### The share of Ge replaced by Si at which Ge3Sn (P3m1) reaches a given mean nearest-neighbour distance

This part of the data set asks at which share of Ge replaced by Si the mean nearest-neighbour distance of Ge3Sn (P3m1) reaches 2.4156 Å, within 0.0030 Å. The answer comes from calculations with PBEsol in VASP. Calculations exist at 0, 11.1, 55.6, 88.9 and 100 %. Settings in between were not run.

At 11.1 %, the first calculation gives 2.5038 Å.
This is too high. With one run it is not yet clear which way to go, so a second run is made at 55.6 %. It gives 2.4648 Å.
Moving further in the same direction, the run at 100 % gives 2.4167 Å.
This is within the tolerance, and the search ends after three runs.